At which biaxial strain in the (110) plane does CaMgPt6O8 (Pm-3) have a density of 11.449 g/cm³? A deviation of up to 0.010 g/cm³ is accepted. The search uses MACE-MPA-0 calculations run in MACE. Calculations can be performed at 0, +1, +2 and +3 % and at no other setting.

At 0 %, the first run gives 11.534 g/cm³. Status: the value is too high. Known relation: stretching a crystal usually lowers its density. Next setting: +1 %. Result: 11.449 g/cm³. This lies within the tolerance. The search ends after two runs.